PBEsol calculations in VASP, one candidate at a time, seek a maximum atomic spin moment of 3.09 μB (within 0.10 μB) among 14 films with (110) faces that contain palladium. Values of density of states near the Fermi level for the candidates, taken from earlier calculations:

\begin{tabular}{lrrr}
\hline
candidate & crystal structure & film & DOS within 0.2 eV of the Fermi level (states/eV per atom) \\
\hline
Ni6AuPd(110) & – & 8 Å, Au at the surface & 1.7 \\
Fe2PdPt(110) & Pmmm & 6.5 Å & 0.9 \\
InNi6Pd(110) & – & 8 Å, In at the surface & 1.5 \\
FePd(110) & P4/mmm & 9.4 Å & 0.9 \\
Co5Pd2(110) & – & 9 Å, Pd at the surface & 1.1 \\
Co2NiPd(110) & Pmmm & 6.2 Å & 1.2 \\
NiPd(110) & P4/mmm & 11.3 Å & 1.6 \\
VMnNiPd(110) & – & 8 Å, V at the surface & 1.2 \\
Mn2FeCoPd2Si2(110) & – & 8 Å, Co at the surface & 0.6 \\
Co4AgPd(110) & – & 7 Å, Ag at the surface & 0.9 \\
CoNiPdPt(110) & P4mm & 3.8 Å & 1.6 \\
CoNi2Pd2(110) & I4mm & 7.4 Å & 1.5 \\
CoNiPd(110) & I4mm & 7.3 Å & 1.2 \\
Mn2FeCuPd2Si2(110) & – & 8 Å, Cu at the surface & 0.5 \\
\hline
\end{tabular}

Earlier results for films with (110) faces that contain palladium show that a higher density of states near the Fermi level mostly goes with a smaller maximum atomic spin moment. This guides the choice among the candidates. Starting with Co5Pd2(110) gives 1.78 μB. Too low. Next is Mn2FeCuPd2Si2(110), whose density of states near the Fermi level is lower at 0.5 states/eV per atom, giving 3.87 μB. The last two results, joined by a straight line, reach the target at a density of states near the Fermi level of about 0.7 states/eV per atom. Of the remaining crystals, Mn2FeCoPd2Si2(110) with 0.6 states/eV per atom is closest. It gives 3.77 μB. This is too high, so a crystal with a higher density of states near the Fermi level comes next: Fe2PdPt(110), with 0.9 states/eV per atom. It gives 3.01 μB. The result is within the tolerance, and this crystal is the one sought.